The question for this entry: at which pressure does the lattice parameter c of ScGaIn2O6 (P-6m2) reach 12.183 Å, within 0.010 Å? We answer it with PET-OMat-S calculations in UPET 0.3.1. Runs are possible only at 0, 2, 4, 6 and 8 GPa.

At 4 GPa the result is 12.289 Å. Our last value was too high, and since pressure usually shortens the lattice parameters, we know where to look next. The run at 8 GPa gives 12.179 Å.

This is close enough to the target of 12.183 Å, and the search stops after two runs. The setting that would give exactly 12.183 Å lies, by interpolation, near 7.85 GPa.